Target: a shortest interatomic distance of 2.308 Å for CuInS2 (chalcopyrite), within 0.003 Å. The setting varied is biaxial strain in the plane normal to [001], and the shortest interatomic distance is calculated with PBE using the unnamed code. Runs are available only at -4.89, -3.54, -2.11, -0.25, 0, +0.57, +0.72 and +4.73 %.

Run 1 was made at 0 % and gave 2.328 Å. So far the value is too high, and stretching a crystal usually moves its atoms apart. On that basis −3.54 % is next. Outcome: 2.310 Å. Since this is within tolerance, the search ends after two runs.